Of 12 crystals of three elements, one is sought whose minimum direct gap is 3.984 eV, within 0.100 eV. Runs use r2SCAN in VASP, one candidate after another. The structures had been relaxed beforehand with PBEsol.

Known in advance for every candidate is its mean atomic mass, given here.

| candidate | mean atomic mass (u) |
|---|---|
| GaIn2As3 (Cc) | 87.35 |
| Li3PO4 (I4/mmm) | 14.47 |
| AgSbF4 (Cmmm) | 50.94 |
| Ga2InP3 (C222_1) | 57.86 |
| Cd3HgS4 (P-43m) | 83.26 |
| Li6MgCl8 (Fm-3m) | 23.30 |
| Pb2TeS (R-3m) | 143.51 |
| AlGa4N5 (R-3m) | 37.59 |
| OsSnO (Pmn2_1) | 108.31 |
| Si5GeN8 (F-43m) | 23.22 |
| PbClF (P4/nmm) | 87.22 |
| TiFe2Sn (Heusler) | 69.57 |

For crystals of three elements, earlier results link a higher mean atomic mass with a smaller minimum direct gap in most cases. That trend steers the choice of candidate.

1. For OsSnO, the first candidate, the minimum direct gap is 0.643 eV.
2. Since the value is too low, AgSbF4 is chosen for its lower mean atomic mass of 50.94 u. Its result is 1.916 eV.
3. That is too low, so next comes a crystal with a lower mean atomic mass: Li3PO4, at 14.47 u. It gives 4.035 eV.

The crystal matches the target of 3.984 eV, so no further crystals need checking.